Candidates for a given transverse speed of sound from crystals of space group I4mm that contain indium

We look for a crystal among 9 crystals of space group I4mm that contain indium whose transverse speed of sound is 1.880 km/s, to within 0.070 km/s. Each candidate is calculated in turn, using PET-OMat-S in UPET 0.3.1.

For every candidate, the mean atomic mass is known in advance. It is listed below.

```
candidate,mean atomic mass (u)
AlIn3Co2Ni2,75.8
YSc2In2N5,47.8
YInAg,103.9
CaLa3In4,114.5
InFeMo,88.9
InSnBi,147.5
SmInRh2Bi,136.0
LaInRh2Bi,133.7
Al3InCo2Ni2,53.9
```

Earlier results for crystals of space group I4mm that contain indium show that those with a higher mean atomic mass mostly have a lower transverse speed of sound. This trend guides the choice of candidates.

The first candidate is AlIn3Co2Ni2. Its transverse speed of sound comes out as 2.032 km/s. Too high, so we move to a higher mean atomic mass. The candidate is InFeMo, at 88.9 u. The calculation yields 2.543 km/s. Contrary to expectation, InFeMo moved the result away from the target. The mean atomic mass is only a rough guide. To bring the result down, the search picks a crystal with a higher mean atomic mass: CaLa3In4 (114.5 u). It gives 1.890 km/s. This is the crystal that was looked for. No further candidates need to be checked.